The thickness of a film with (11-20) faces that gives ZrMoN2 (P-6m2) a chosen mean nearest-neighbour distance

At which thickness of a film with (11-20) faces does the mean nearest-neighbour distance of ZrMoN2 (P-6m2) reach 2.0940 Å? A deviation of 0.0020 Å is allowed. The runs use PBEsol in the unnamed plane-wave code. The settings at which a calculation may be performed are restricted to 4.5, 6, 7.4 and 8.9 Å.

The first result is 2.0993 Å. It comes from the run at 8.9 Å.

The first run used a setting at one end of the range. Its result was too high. Only settings on one side remain. The next run uses 6 Å. It gives 2.0620 Å.

Now the target is enclosed by the runs at 6 Å and 8.9 Å. The next setting, 7.4 Å, sits between them. It gives 2.0935 Å.

The target is met within the tolerance. That ends the search after three runs.